**PtSnSe4 (single layer): choosing the share of Se replaced by S to reach a target formation energy**

For PtSnSe4 (single layer), we search for the share of Se replaced by S that brings the formation energy to -0.473 eV/atom within 0.001 eV/atom. Each run is an r2SCAN calculation in VASP 6.6.1. Keep in mind that calculations can be run only at 0, 25, 50, 75 and 100 %, so the answer has to be one of these settings.

At 25 %, the first calculation gives -0.449 eV/atom.
The value is above the target. With only one point we cannot tell the direction, so we try 0 % next and get -0.436 eV/atom.
A linear estimate from the last two runs puts the target near 71 %. We run at 75 %, the closest setting available, and get -0.472 eV/atom.
This is within the tolerance, so the search ends here.

Below, the same runs are set out in a single table, in the order in which they were carried out.

```
share replaced (%)  formation energy (eV/atom)
25                                      -0.449
0                                       -0.436
75                                      -0.472
```